For SiO2 (I-42d), the biaxial strain in the (110) plane is varied until the band gap comes within 0.020 eV of 8.050 eV. All runs use HSE06@PBE in GPAW. The crystal structures had been relaxed with r2SCAN before these calculations. Runs are available only at -4.5, -3, -1.5 and 0 %.

The search starts at 0 %. The result there is 7.724 eV. The first run sat at the edge of the available settings. It came out too low. Settings on only one side are left to try. The run with -1.5 % gives 7.838 eV. A linear estimate from the last two runs puts the target near -4.3 %. The run is made at -4.5 %, the closest available setting. The result is 8.060 eV. That is within the allowed distance from 8.050 eV. The search is complete.